We seek, among 16 crystals of space group P-1 that contain oxygen, a crystal whose band gap is 2.864 eV, to within 0.100 eV. Candidates are calculated one after another with r2SCAN+D3(BJ) in the unnamed code.

Previous calculations supply the formation energy for all candidates. They are listed below.

| candidate | formation energy (eV/atom) |
|---|---|
| TeH2C10O2F4 | -0.427 |
| H2C10SO2F4 | -0.493 |
| H3Se2C4NO | -0.098 |
| SiGeSn2O8 | -2.095 |
| TeH5C9ClO | -0.098 |
| TaVO5 | -2.741 |
| H5C9SClO | -0.162 |
| H2C6S2I2O | 0.021 |
| H16C11O2 | -0.196 |
| Te2H3C4NO | 0.002 |
| H5SeC9ClO | -0.127 |
| H5C5N3O | -0.198 |
| SiGe2SnO8 | -2.086 |
| PH2C8OF3 | -0.426 |
| PH13C16O2 | -0.167 |
| H2SeC10O2F4 | -0.456 |

Among crystals of space group P-1 that contain oxygen, a higher formation energy has in earlier results mostly gone together with a smaller band gap. The search draws on this tendency.

A first calculation for TeH5C9ClO gives a band gap of 1.008 eV.

Too low a result points to a crystal with a lower formation energy. The choice is SiGe2SnO8, with -2.086 eV/atom. It yields 2.803 eV.

This lies within the tolerance. This crystal is the one that was sought.